## Setting the mean nearest-neighbour distance of SrSnO3 (cubic perovskite) through the pressure

At which pressure does the mean nearest-neighbour distance of SrSnO3 (cubic perovskite) come to 2.182 Å, within 0.002 Å? I answered this with calculations using rigid-ion Morse in LAMMPS 22 Jul 2025. Only 0, 2.5, 5 and 10 GPa can be used as settings.

The first run, at 0 GPa, gives 2.202 Å.
I found the value to be too high. As pressure usually brings the atoms closer together, the next setting to try was 5 GPa, and it gave 2.181 Å.
The value is within the tolerance, so the search was complete after two runs.